# Setting the electron affinity of ZnS (zinc blende): a search over thickness of a film with (110) faces

At which thickness of a film with (110) faces does the electron affinity of ZnS (zinc blende) reach 3.66 eV, within 0.03 eV? This is answered with PBEsol calculations in VASP. Runs are available only at 3.8, 7.6, 11.4 and 15.1 Å.

Starting at 3.8 Å, the calculation gives 3.23 eV. The first run used the setting at one end of the range, and its value came out too low. That leaves only the settings on one side, so 7.6 Å is tried next. It gives 3.57 eV.

Right direction, too short a step. The next run, at 15.1 Å, gives 3.74 eV. The results at 7.6 Å and 15.1 Å enclose the target, so 11.4 Å, which lies between them, is tried next. Result: 3.67 eV. This is within tolerance. The search ends.